Determination of the pressure at which Hf3GeO8 (Cmmm) attains a given lattice parameter c

At what pressure does the lattice parameter c of Hf3GeO8 (Cmmm) come to 3.462 Å? A result within 0.002 Å is accepted, and each run is made with PBEsol in VASP. Calculations can be carried out at the following settings only: 0, 3, 6, 9 and 12 GPa.

A starting value of 3.495 Å is obtained at 0 GPa.

The next setting is fixed by the observation that pressure usually shortens the lattice parameters. As the present value is too high, the run is made at 6 GPa. It gives 3.472 Å.

A straight-line estimate from the last two runs gives approximately 8.6 GPa. The nearest possible setting, 9 GPa, is taken, and a value of 3.462 Å results.

This is within the tolerance, and the search is ended.